# Selecting among films with (100) faces by band gap

Which of 8 films with (100) faces reaches a band gap of 2.4 eV, within 0.1 eV? Candidates are calculated one after another with HSE06 in VASP. Earlier calculations give the mean nearest-neighbour distance for each candidate:

```
candidate        crystal structure    film  mean nearest-neighbour distance (Å)
CdAg2SiTe4(100)              I-42m  12.5 Å                                2.598
Al2AsP(100)                 Pmn2_1   9.8 Å                                2.360
InAlN2(100)                 Pna2_1   8.6 Å                                1.887
Ta2ZnO6(100)              P4_2/mnm   4.7 Å                                1.868
TaNO(100)                   P2_1/c  14.7 Å                                1.991
K2S3(100)                   Cmc2_1  10.8 Å                                2.497
SrZnAsF(100)                P4/nmm   8.1 Å                                2.438
Ga2In3P5(100)                I-4m2   8.0 Å                                2.434
```

For films with (100) faces, earlier results link a larger mean nearest-neighbour distance to a smaller band gap in most cases. This trend guides which candidate comes next. Candidate one, SrZnAsF(100), yields 1.6 eV. The value is too low. Al2AsP(100), whose mean nearest-neighbour distance is smaller at 2.360 Å, gives 2.4 eV. This is close enough to 2.4 eV. The crystal sought has been found after two runs.